We want to know at which pressure the volume per atom of Au4SnPbP4 (Amm2) comes to 21.1 Å³, allowing a deviation of 0.1 Å³. Calculations with PBE in the unnamed code give the answer. You may choose only among 0, 1, 2 and 4 GPa, since no other settings can be run.

We start at 0 GPa. This gives 21.4 Å³.

At this point the value is too high. It is known that pressure lowers the volume per atom, so the search moves to 1 GPa. The result there is 21.1 Å³. Since this is close enough to 21.1 Å³, the search is complete.